Screening crystals that contain oxygen for a wanted value of volume per atom

Problem: which of 10 crystals that contain oxygen has a volume per atom of 14.5 Å³, within 0.7 Å³? I calculate the volume per atom with PBE in VASP 6.6.1, one candidate at a time.

Below is the mean atomic mass of every candidate, known before the search.

```
candidate	mean atomic mass (u)
Ta3SnO4 (Pm-3m)	91
CO2 (P6/mmm)	15
InO5 (P6/mmm)	32
GdO4 (P-43m)	44
Nb2Si2O (I4/mmm)	52
TaNb2O5 (P4/mmm)	56
La2O (P-6m2)	98
Bi6O (P4/mmm)	181
MnO (NiAs type)	35
Hf3SiO8 (Immm)	58
```

Earlier results for crystals that contain oxygen show that those with a higher mean atomic mass mostly have a larger volume per atom. I use this to choose the next candidate.

First I calculate CO2: 8.6 Å³. The result is below the target. Next I try TaNb2O5, whose mean atomic mass is higher (56 u), and obtain 10.1 Å³. I draw a straight line through the last two results. It meets the target at a mean atomic mass near 176 u, so I take Bi6O, with 181 u, and get 27.6 Å³. The straight line through the last two results crosses the target at a mean atomic mass of about 87 u. I therefore calculate Ta3SnO4 (91 u), which gives 12.5 Å³. Linear estimate: a mean atomic mass of about 103 u. Among the remaining crystals La2O is closest, with 98 u, and I find 27.4 Å³. After five runs, the results and the rule that guided the search place the wanted crystal at a mean atomic mass between 91 u and 98 u. None of the candidates I have not yet tried has a mean atomic mass in that range, so the search ends without a match. The closest result I obtained was that of Ta3SnO4, at 12.5 Å³.